Finding the share of Ga replaced by Al that gives Ga2O3 (C2/m) a chosen volume per atom

At what share of Ga replaced by Al does the volume per atom of Ga2O3 (C2/m) come to 10.62 Å³, within 0.07 Å³? Calculations with PBE in VASP 6.6.1 answer this. The available settings are limited to 0, 25, 50, 75 and 100 %.

At 100 %, the first calculation yields 9.65 Å³. The value from the first run, made at one end of the range of settings, is too low. The remaining candidates all lie on one side of it. Taking 50 % next, we get 10.42 Å³. Still short of the target, though closer. Going further, to 0 %, we obtain 11.00 Å³. A straight line through the last two runs reaches the target at about 33 %. The nearest setting available is 25 %, which gives 10.60 Å³. The result is close enough to the target, so we are done after four runs.